Which of 13 films with (001) faces that contain indium has a surface energy of 0.346 J/m², within 0.040 J/m²? I calculate the surface energy with PET-OMat-S in UPET, one candidate at a time.

For each candidate, the mean nearest-neighbour distance from earlier calculations is:

```
candidate,crystal structure,film,mean nearest-neighbour distance (Å)
ScInO3(001),C2/m,13.1 Å,2.100
Sc4InN5(001),I4/m,6.8 Å,2.213
InTe(001),rock salt,9.4 Å,3.095
AlGaInN3(001),P2_1,14.6 Å,1.931
Ta4InTe4Se4(001),F-43m,11.2 Å,2.631
ScInN2(001),I4_1/amd,4.5 Å,2.210
InSb(001),Pa-3,7.9 Å,2.844
SrIn2Pt(001),Cmcm,16.0 Å,2.887
In2AsP(001),P2_13,11.1 Å,2.567
In2WO6(001),P4_2/mnm,14.5 Å,1.996
GaInO3(001),C2/m,17.7 Å,1.919
In2Ni3Sb2(001),C2/m,15.4 Å,2.587
In(001),I4/mmm,20.2 Å,3.336
```

In earlier results for films with (001) faces that contain indium, the surface energy mostly went down when the mean nearest-neighbour distance went up. This guides the search. First I calculate AlGaInN3(001) and get 1.823 J/m². That is too high, so I take a crystal with a larger mean nearest-neighbour distance next: In(001), whose mean nearest-neighbour distance is 3.336 Å. It gives 0.359 J/m². With this crystal the search is complete after two runs.